To find the share of Si replaced by Pb that brings the lattice parameter b of Si3GeSnC3 (Pmm2) to 6.9579 Å (within 0.0500 Å), I ran a series of r2SCAN calculations with VASP 6.6.1. You can't pick an arbitrary value here. Runs are possible only at 0, 33.3, 66.7 and 100 %.

At 100 % the result is 7.9280 Å.

Too high on the first try, and that try was already at one end of the range. So the remaining candidates all lie on one side, and the next run uses 66.7 %, giving 7.2613 Å.

The last step helped but fell short, so the next run goes further, to 33.3 %. The result is 7.0714 Å.

Drawing a straight line through the last two points puts the target near 13 %. The closest setting I can use is 0 %, and it gives 6.8030 Å.

No setting hits the target. The neighbouring settings 0 % and 33.3 % give results on either side of 6.9579 Å, but neither is within the tolerance. The closer one is 33.3 %, with 7.0714 Å. A straight line between the two results reaches 6.9579 Å at about 19 %.

The table below lists every run from above in the order it was carried out.

| share replaced (%) | b (Å) |
|---|---|
| 100 | 7.9280 |
| 66.7 | 7.2613 |
| 33.3 | 7.0714 |
| 0 | 6.8030 |